Using Quantum ESPRESSO and PBEsol, we search for the thickness of a film with (010) faces at which AlAuS3 (Cc) reaches an electron affinity of 5.069 eV within 0.040 eV. Calculations are available only at the following settings: 5.6, 11.3, 16.9 and 22.5 Å.

We begin at 11.3 Å and obtain 5.399 eV.

One run cannot show whether to increase or decrease the setting, and the value is too high. At 5.6 Å we obtain 5.058 eV. This is within the tolerance, so the search ends.